Using share of Se replaced by Te to steer LiAlSe2 (I-42d) toward a chosen maximum zone-centre vibration frequency

Target: a maximum zone-centre vibration frequency of 340 cm⁻¹ for LiAlSe2 (I-42d), with a tolerance of 2 cm⁻¹. The setting to vary is the share of Se replaced by Te, and the calculations use HSE06 in the unnamed code. The settings available for the runs are 0, 25, 75 and 100 %, and no others.

We start at 75 % and get 360 cm⁻¹. Too high so far. To learn which way to move, we add a run at 100 %, which gives 341 cm⁻¹. The value lies within the tolerance of the target, so no further runs are needed.